A target band gap for NaF (CsCl type) and the volume per atom that yields it

Which volume per atom gives NaF (CsCl type) a band gap of 5.69 eV? A result within 0.07 eV counts as a hit. Runs are made with PBE in VASP. The runs are limited to 5.93, 11.756, 12.109, 12.461, 12.541 and 13.218 Å³.

The first run is at 5.93 Å³. It gives 12.61 eV. The first run used the setting at one end of the range, and its result was too high. Only settings on one side of it are left. The next run uses 12.461 Å³. It gives 5.31 eV. A straight line through the last two runs reaches the target at about 12.121 Å³. The nearest available setting is 12.109 Å³. It gives 5.47 eV. A linear estimate from the last two runs points to about 11.625 Å³. We take the nearest setting, 11.756 Å³. The result is 5.64 eV. The value lies within the tolerance. We stop after four runs.

The following table summarizes each run from the steps above. Rows appear in the order of the calculations.

| volume per atom (Å³) | band gap (eV) |
|---|---|
| 5.93 | 12.61 |
| 12.461 | 5.31 |
| 12.109 | 5.47 |
| 11.756 | 5.64 |